**Crystals of space group P6_3/mmc screened for band gap**

I used HSE06 in VASP 6.6.1 to find which of 13 crystals of space group P6_3/mmc reaches a band gap of 7.3 eV. The tolerance was 0.3 eV, and each run covered one candidate. The crystal structures had been relaxed beforehand with PBEsol, a different method from the one used here. The candidates and their known mean atomic mass:

| candidate | mean atomic mass (u) |
|---|---|
| KLiTe2 | 75.3 |
| KLiS2 | 27.5 |
| Sr3BPO3 | 44.1 |
| NaAuS | 84.0 |
| SrTiO3 | 36.7 |
| NaAuSe | 99.6 |
| Na3Bi | 69.5 |
| CsMgCl3 | 52.7 |
| SiO2 | 20.0 |
| CaAgAs | 74.3 |
| NaAuTe | 115.9 |
| CaInAs | 76.6 |
| NaNbSe2 | 68.5 |

For crystals of space group P6_3/mmc, earlier results link the two properties in opposite directions. Those with a higher mean atomic mass mostly have a smaller band gap. I picked candidates on that basis.

The first candidate is CaAgAs. Its band gap comes out as 0.4 eV. This falls short. SiO2 has a lower mean atomic mass, 20.0 u, so I tried it next. It gives 7.2 eV. So this is the crystal that meets 7.3 eV.